We want the exciton binding energy of CSO (R3m) to come to 2.25 eV, within 0.10 eV, and ask which pressure achieves this. The answer comes from HSE06+BSE calculations in VASP. The crystal structures used here had been relaxed beforehand with HSE06+D3. The choice is restricted to 0, 2, 4, 6 and 8 GPa, since these are the only settings at which a run can be made.

We begin at 4 GPa and obtain 2.64 eV. This is too high, and a single run does not tell us which way to go. A second run at 8 GPa gives 1.88 eV. Drawing a straight line through the last two results, we expect the target at roughly 6.1 GPa. We run at 6 GPa, the closest available setting, and obtain 2.22 eV. This result lies within the tolerance, which completes the search.

The table below lists all runs described above, in the order in which they were carried out.

| pressure (GPa) | binding energy of the lowest direct exciton (eV) |
|---|---|
| 4 | 2.64 |
| 8 | 1.88 |
| 6 | 2.22 |